A band gap of 2.4 eV, to within 0.1 eV, is wanted from among 9 crystals that contain nitrogen. The band gap is worked out in GPAW with LDA, one crystal at a time. Geometries come from an earlier relaxation with r2SCAN.

The table lists the mean atomic mass of each candidate, which is already known.

| candidate | structure | mean atomic mass (u) |
|---|---|---|
| Ti3CN2 | Cmmm | 31 |
| Ga3AlN4 | P3m1 | 37 |
| ZrHf4N5 | Immm | 88 |
| In6AsN5 | P31m | 69 |
| Sr2HgN2 | I4/mmm | 81 |
| Ti3CN2 | C2/c | 31 |
| YScB4N6 | Cm | 22 |
| AlB2PN2 | I-4m2 | 18 |
| Si3N4 | P6_3/m | 20 |

Among crystals that contain nitrogen, a higher mean atomic mass has mostly gone with a smaller band gap in earlier results. The search uses this as a guide, within crystals that contain nitrogen. The search starts with Si3N4, whose band gap comes out at 4.2 eV. Above the target, so the search moves to a higher mean atomic mass. In6AsN5, with 69 u, gives 0.0 eV. A straight line through the two latest results meets the target at a mean atomic mass of about 41 u. Ga3AlN4 (37 u) is the nearest still untried, and it gives 2.4 eV. This crystal is the one sought. The search is complete after three runs.